This search looked for the biaxial strain in the (001) plane at which AlGa4InSb6 (Cm) had a density of 5.061 g/cm³, within 0.020 g/cm³. All runs used PBE in VASP 6.6.1. Calculations were possible only at -3, -1.5, 0, +1.5 and +3 %, so the search was restricted to these settings.

At 0 %, the first calculation gave 5.122 g/cm³. The next setting followed from physics: stretching a crystal usually lowers its density. As the value was too high, we ran +3 %, which gave 4.934 g/cm³. From the last two runs, a linear estimate placed the target near +1.0 %. We used the closest available setting, +1.5 %, and obtained 5.027 g/cm³. No setting met the requirement. The neighbouring settings 0 % and +1.5 % gave results on either side of 5.061 g/cm³, and both were outside the tolerance. +1.5 % came closest, at 5.027 g/cm³, and linear interpolation placed the target at roughly +1.0 %.